Goal: a volume per atom of 12.455 Å³ (within 0.030 Å³) for Ti8C5 (R-3m), reached by changing the biaxial strain in the (0001) plane. Calculations were done with PET-OMat-S in UPET. The possible settings were -3.6, -2.4, -1.2 and 0 %, and runs were restricted to these.

The first run, at −3.6 %, gave 11.781 Å³. Because stretching a crystal usually gives it more volume and the last result was too low, the next setting followed directly: −1.2 %. Its run gave 12.217 Å³. A straight line through the last two runs reached the target at about +0.1 %. The nearest available setting was 0 %, which gave 12.442 Å³. It lay within the tolerance, and the search stopped there.